The question addressed is at which pressure the mean nearest-neighbour distance of AlCo2CuO4 (C2/m) comes to 1.850 Å, within 0.002 Å. It is answered with PET-OMAD-S calculations in UPET 0.3.1. The available settings are limited to 0, 3, 6 and 12 GPa.

The initial calculation is performed at 0 GPa and yields 1.881 Å. The value obtained so far is too high. Since pressure usually brings the atoms closer together, 6 GPa was run next, and 1.864 Å was obtained. By linear estimate, the target should be reached at about 10.9 GPa. The next run is therefore made at 12 GPa, which gives 1.849 Å. This is within the tolerance, and the search ends after three runs.